The aim of this search is to find which of 9 crystals that contain silicon has a minimum direct gap of 3.7 eV, within 0.1 eV. The minimum direct gap is calculated for one candidate at a time with LDA in GPAW 26.7.0.

The candidates and their mean nearest-neighbour distances, as known from earlier calculations, are summarised below.

```
candidate,structure,mean nearest-neighbour distance (Å)
SiGe3,P-4m2,2.40
Si2GeN4,R3m,1.84
GeSiC2,P3m1,1.91
HfSi2O6,C222,1.65
YTaSiGeO8,I-4m2,1.77
Y2Ni2SiTe,R3m,2.56
OsSi,P2_13,2.36
HfSiO4,Cmmm,1.84
Al2Si2O7,Fd-3m,1.80
```

The choice among the candidates draws on earlier results for crystals that contain silicon, in which those with a larger mean nearest-neighbour distance mostly have a smaller minimum direct gap. The first candidate is HfSiO4, whose minimum direct gap comes out as 1.7 eV. Because the result is too low, a candidate with a smaller mean nearest-neighbour distance followed, namely HfSi2O6 with 1.65 Å. The calculated value is 5.0 eV. A linear estimate from the last two results suggests a mean nearest-neighbour distance of roughly 1.72 Å. The closest remaining candidate is YTaSiGeO8, with 1.77 Å, whose calculation yielded 3.8 eV. This crystal meets the requirement, and the search is accordingly closed.